This part searches for a value of the pressure that brings the lattice parameter c of Hf3Nb2N5 (R-3m) to 38.510 Å. Results within 0.020 Å count as a match. The method is PBEsol, and the program is Quantum ESPRESSO. The calculations can only be done at 0, 3, 6 and 12 GPa.

A first run is made at 0 GPa. It gives 38.626 Å.

So far the result is too high. Since pressure usually shortens the lattice parameters, the next setting should be 6 GPa. The run with 6 GPa gives 38.389 Å.

The last two runs define a straight line. This line reaches the target at roughly 2.9 GPa. The run at the nearest setting, 3 GPa, gives 38.505 Å.

This result is within the tolerance of the target. The search ends here.